To find the biaxial strain in the (001) plane that gives ZnCdTeSe (Pmm2) a minimum direct gap of 1.176 eV (within 0.005 eV), we ran a series of rSCAN calculations in GPAW. The structures used here were first relaxed with LDA. The tabulated values were then calculated on those fixed structures. Keep in mind that the calculations are available at -2, -1, 0, +1 and +2 % and at no other settings.

A first calculation at 0 % returns 1.186 eV.

The value is above the target. With only one point we cannot tell the direction, so we try -2 %, which gives 1.135 eV.

With the target bracketed by -2 % and 0 %, we choose -1 % in between. This gives 1.162 eV.

This search finds no acceptable setting. The results for the adjacent settings -1 % and 0 % lie on either side of 1.176 eV, and both fall outside the tolerance. 0 % is closer, with 1.186 eV. By linear interpolation, the target corresponds to roughly -0.4 %.

For reference, every run is collected in the following table in the order it was carried out.

| strain (%) | minimum direct gap (eV) |
|---|---|
| 0 | 1.186 |
| -2 | 1.135 |
| -1 | 1.162 |